The aim of this numerical experiment is to find, among 13 crystals that contain lithium, one whose minimum direct gap is 4.118 eV within 0.200 eV. The minimum direct gap is calculated with SCAN in VASP 6.6.1, one candidate at a time. As a preliminary step, the crystal structures had been relaxed with PBEsol, and these structures were then used unchanged.

The candidates are listed below together with their mean atomic mass, which is known beforehand.

| candidate | structure | mean atomic mass (u) |
|---|---|---|
| Li2TaNbSe6 | R3 | 76.2 |
| Li8GeO6 | P6_3cm | 14.9 |
| LiBiTeSe | Pmn2_1 | 105.6 |
| LiPN2 | I-42d | 16.5 |
| Li3AsO4 | Pmn2_1 | 20.0 |
| Li8HfO6 | R-3 | 22.0 |
| NaLiS2 | P6_3/mmc | 23.5 |
| Li2NbSbO6 | P4/mmm | 32.5 |
| Na4LiF5 | R-3m | 19.4 |
| LiBeAs | P4/nmm | 30.3 |
| Li2TaNbO6 | R-3 | 38.4 |
| LiInO2 | I4_1/amd | 38.4 |
| Li4ScNbN4 | P2/m | 22.2 |

Earlier results for crystals that contain lithium show that those with a higher mean atomic mass mostly have a smaller minimum direct gap, and this guides the choice of the next candidate.

The first candidate is LiBeAs, for which the minimum direct gap comes out as 1.693 eV.

The result is below the target, so we continue with Li8GeO6, a candidate with a lower mean atomic mass (14.9 u), and obtain 4.178 eV.

This crystal thus meets the target within the tolerance, which concludes the search after two runs.